The aim here is to find, among 10 films with (11-20) faces, one with a surface energy of 1.2 J/m² to within 0.1 J/m². Each candidate gets its own PBE calculation in VASP 6.6.1, one after the other.

Earlier calculations already give the mean nearest-neighbour distance of each candidate, listed below.

```
candidate	crystal structure	film	mean nearest-neighbour distance (Å)
Sb(11-20)	R-3m	8.8 Å	2.8924
NaSbSeS(11-20)	R3m	10.2 Å	2.6259
CdS(11-20)	wurtzite	8.4 Å	2.5054
K2Sn2SbAs(11-20)	P3m1	6.5 Å	2.9456
HfSiC2(11-20)	R3m	5.0 Å	1.9321
TiSiC2(11-20)	P6_3mc	4.8 Å	1.8730
CaGa2As2(11-20)	R-3m	4.0 Å	2.5362
TaAl(11-20)	WC type	4.4 Å	2.7227
ScGaO3(11-20)	R-3	10.4 Å	1.9614
Ga2SbAs(11-20)	R3m	8.5 Å	2.5295
```

In earlier results for films with (11-20) faces, those with a larger mean nearest-neighbour distance have tended to show a lower surface energy, and we use that to choose the next candidate. The search opens with HfSiC2(11-20). Its surface energy is 1.8 J/m². To bring the value down to the target, we chose a crystal with a larger mean nearest-neighbour distance, namely CdS(11-20) at 2.5054 Å. The result is 0.3 J/m². That is too low, so we moved to a crystal with a smaller mean nearest-neighbour distance: ScGaO3(11-20), at 1.9614 Å. It gives 1.2 J/m². With that, we have found the crystal we wanted, and no further candidates need checking.